### Finding the biaxial strain in the (10-10) plane that gives WB2 (P6_3/mmc) a set density

UPET 0.3.1 calculations with PET-OMat-S guide the search. The target is a density of 12.601 g/cm³ for WB2 (P6_3/mmc), within 0.020 g/cm³. We vary the biaxial strain in the (10-10) plane. We restrict the search to the settings we can compute, which are -2.4, -1.6, -0.8 and 0 %.

The search starts at 0 %, with a result of 12.314 g/cm³.

Physics points the way here: stretching a crystal usually lowers its density. With the value too low, we pick −1.6 %. The result is 12.590 g/cm³. This meets the target of 12.601 g/cm³. The search ends.